A Debye temperature of 237 K, within 4 K, is the target. The 11 candidates are crystals that contain tin, and each is calculated individually with LDA in CP2K. Earlier calculations give the volume per atom of every candidate. These values are collected in the table below.

| candidate | volume per atom (Å³) |
|---|---|
| GeSn2Te3Se (Cm) | 28.836 |
| Ge3SnTe4 (C2/m) | 26.737 |
| LaSn2Pb (P4/mmm) | 26.888 |
| SnPb2TeS2 (C2/c) | 26.538 |
| Sn3P4 (P6_3/m) | 27.864 |
| Ge3Sn (P-4m2) | 24.516 |
| SnPb2SeS2 (I4/mmm) | 24.796 |
| Sn3PbS4 (Pm-3m) | 23.393 |
| ZnSnSb2 (I-42d) | 30.074 |
| SiGe4Sn3 (P-43m) | 25.393 |
| Sn4TeSe2S (Pmmm) | 26.110 |

Within crystals that contain tin, earlier results show a trend. Those whose volume per atom is larger mostly have a Debye temperature that is lower. This trend guides which candidate is taken next. The first calculation is for Sn3PbS4. It yields a Debye temperature of 281 K. Since the result is too high, SiGe4Sn3 is chosen next for its larger volume per atom of 25.393 Å³. It yields 307 K. With SiGe4Sn3, the search moved away from the target despite the rule of thumb. The volume per atom is only part of the picture. Since the result lies above the target, a crystal with a larger volume per atom is taken next: GeSn2Te3Se, at 28.836 Å³, which gives 172 K. A straight line through the last two results puts the target at a volume per atom of about 27.178 Å³. Of the crystals left, LaSn2Pb comes nearest (26.888 Å³) and gives 199 K. Being below the target, this calls for a candidate with a smaller volume per atom. Sn4TeSe2S, at 26.110 Å³, gives 237 K. The target is reached with Sn4TeSe2S, which gives 237 K, after five runs.